## Adjusting the biaxial strain in the (0001) plane to set the mean nearest-neighbour distance of AlGa3B4P4N4 (P-6m2)

We seek the biaxial strain in the (0001) plane at which AlGa3B4P4N4 (P-6m2) has a mean nearest-neighbour distance of 1.853 Å, to within 0.003 Å, and determine it with PBE+D3(BJ) calculations in VASP. We are restricted to the settings 0, +1, +2 and +3 %, since these are the only ones for which calculations can be run.

The search starts at 0 %, where the calculation gives 1.834 Å.

The value so far is too low. Since stretching a crystal usually moves its atoms apart, the next setting lies on the side that corrects this, and it is +1 %. It gives 1.852 Å. This lies within the tolerance of the target, so the search ends after two runs.